Finding a wanted band gap among crystals that contain zinc

I have 11 crystals that contain zinc to choose from and want one with a band gap of 1.300 eV, within 0.100 eV. The band gap is calculated with PBE+D3 in SIESTA, candidate by candidate. All structures come from an earlier relaxation with PBE. The following list shows the mean atomic mass of all candidates, which is available before the search begins.

```
candidate           mean atomic mass (u)
Mg3Zn3Cd2O8 (P3m1)                 38.87
Zn3Te2S (Cm)                       80.57
MgZn2O3 (P6_3mc)                   33.84
Zn4CdSe4S (Imm2)                   72.19
Zn5CdO6 (P3m1)                     44.61
ZnCdHgTe3 (P3m1)                  126.86
MgZn5O6 (Cm)                       37.27
MgZn2CdO4 (R3m)                    41.43
Zn2SiSnO6 (R3)                     37.35
ZnAl6SiN8 (Pm)                     22.96
MgZnSi2N4 (Pc)                     25.24
```

Earlier results for crystals that contain zinc show that those with a higher mean atomic mass mostly have a smaller band gap. I use this to guide my choice.

1. My first calculation is for Mg3Zn3Cd2O8, and it gives 0.716 eV.
2. Too low, so the next candidate should have a lower mean atomic mass. I pick ZnAl6SiN8, with 22.96 u, which gives 3.548 eV.
3. If I draw a straight line through the last two results, the target falls at a mean atomic mass of about 35.59 u. The closest remaining candidate is MgZn5O6, at 37.27 u, and it yields 1.254 eV.

This crystal meets the requirement, so no further candidates need to be checked.